This memo tracks a search through 10 crystals of space group I4/mmm that contain fluorine for a formation energy of -1.233 eV/atom, within 0.060 eV/atom. Each candidate is run separately with PBEsol in the unnamed code.

We already have the mean atomic mass for all candidates, as shown in the table.

\begin{tabular}{lr}
\hline
candidate & mean atomic mass (u) \\
\hline
Au2Pb3O5F2 & 94.5 \\
Sc2Pb3O5F2 & 69.1 \\
Sr2Fe2Se2OF2 & 55.4 \\
Li4AgF5 & 23.1 \\
NaLi4F5 & 14.6 \\
In2CoF4 & 52.1 \\
Mg3In2O5F2 & 35.0 \\
Cd3Br4F2 & 77.2 \\
K2Na3F5 & 24.2 \\
Sr2Ti2As2OF2 & 52.8 \\
\hline
\end{tabular}

The choice is guided by earlier results for crystals of space group I4/mmm that contain fluorine, where a higher mean atomic mass usually came with a higher formation energy. Our first run is on Mg3In2O5F2, which gives -1.957 eV/atom. Too low. Next is Sc2Pb3O5F2, whose mean atomic mass is higher at 69.1 u, and it gives -2.419 eV/atom. The result for Sc2Pb3O5F2 moved away from the target, against the rule of thumb, so mean atomic mass is clearly not the whole story. We carry on. We fell short, so the next pick has a higher mean atomic mass. That is Au2Pb3O5F2, with 94.5 u, giving -0.790 eV/atom. Above target, so on to Cd3Br4F2, where the mean atomic mass is lower (77.2 u). It gives -1.238 eV/atom. So this is the one, and the search ends here.